**Finding the thickness of a film with (010) faces that gives Ni2Pd3PtSi3 (Amm2) a target density of states near the Fermi level**

At what thickness of a film with (010) faces does Ni2Pd3PtSi3 (Amm2) reach a density of states near the Fermi level of 0.364 states/eV per atom, to within 0.005 states/eV per atom? Calculations with PBEsol in GPAW can settle this. You can't pick an arbitrary value here. Runs are possible only at 5.3, 10.6, 15.9 and 21.2 Å.

At 21.2 Å the result is 0.270 states/eV per atom.

Since the opening run sat at an extreme of the available settings and fell short, there is only one direction left to go. The next choice is therefore 10.6 Å, which gives 0.313 states/eV per atom.

The direction was right, but the change was too small. Going further, to 5.3 Å, gives 0.366 states/eV per atom.

That is within the tolerance, so the search stops here.